ZnBeTeSe (P3m1): finding the biaxial strain in the (0001) plane that gives a chosen band gap

For ZnBeTeSe (P3m1), the band gap depends on the biaxial strain in the (0001) plane. Runs with LDA in GPAW 26.7.0 are used to find where it equals 1.38 eV, within 0.01 eV. The available runs are limited to -1.5, -0.75, 0, +0.75 and +1.5 %.

At +0.75 %, the calculation yields 1.30 eV.

With the value below the target, a probe at +1.5 % follows. It returns 1.25 eV.

The last two runs define a straight line. It meets the target at roughly -0.45 %, so the next run is at -0.75 %. The value is 1.37 eV.

The result falls within the tolerance around the target. The search is complete after three runs.